**Ga2InAsN2 (P3m1): finding the biaxial strain in the (11-20) plane that gives a target density**

The question addressed by these PBEsol calculations in VASP is at which biaxial strain in the (11-20) plane the density of Ga2InAsN2 (P3m1) equals 6.24 g/cm³, within a tolerance of 0.01 g/cm³. Only the settings -3, -2, -1 and 0 % were available for the runs.

We start at 0 %, where the calculation yields 6.09 g/cm³.
At this point the result is too low. It is known that stretching a crystal usually lowers its density. This points the search toward -1 %, where the value is 6.16 g/cm³.
From the last two runs, a linear estimate puts the target at about -2.1 %. The closest setting available is -2 %, and there the result is 6.24 g/cm³.
The value is close enough to the target, and the search ends after three runs.